At which thickness of a film with (11-20) faces does the band gap of ZrSiC2 (R3m) come to 0.783 eV, within 0.010 eV? This question is answered here with PBE calculations in SIESTA. For the structures, I used geometries that had been relaxed earlier with PBEsol. Only the settings 4.9, 6.6, 8.2 and 9.9 Å were available for the runs.

A first run was made at 6.6 Å and gave 0.727 eV.

Because the value is too low and the direction is not yet known, the next run was made at 9.9 Å, and it gives 0.778 eV. This value is sufficiently close to the target, and so no further runs were needed.